For 8 crystals that contain tin, the aim was to find one with a band gap of 3.67 eV, within 0.20 eV. The band gap was obtained one candidate at a time, with HSE06 in VASP 6.6.1. The crystal structures had been relaxed with LDA before these calculations were made.

For each candidate, the mean atomic mass, which was known beforehand, is given in the following table.

```
candidate,structure,mean atomic mass (u)
Ba3Sn2,P4_32_12,130
Ba6PtSnO2,P4/mmm,117
SnPbSe2,Pmm2,121
SiGeSn2Te8,P-42m,113
Sn3As4,P-43m,94
Sr2ZrSnO6,P4/mmm,48
Sr2HfSnO6,P4/mmm,57
HfSnO4,Cmmm,60
```

The candidates were chosen with the help of earlier results for crystals that contain tin, in which a higher mean atomic mass mostly goes together with a smaller band gap.

The search was started with Sr2ZrSnO6, which gave 5.70 eV.

The result exceeded the target, and Sn3As4, whose mean atomic mass was 94 u, was chosen for its higher mean atomic mass. It gave 1.02 eV.

A linear estimate from the last two results places the target at a mean atomic mass of about 68 u. The nearest remaining candidate is HfSnO4, at 60 u, which gave 4.29 eV.

The search has been stopped without a match. From the results so far and the rule that guided the search, the wanted crystal should have a mean atomic mass between 60 u and 94 u, but none of the untried candidates falls in that range. The closest result was that of HfSnO4, with 4.29 eV.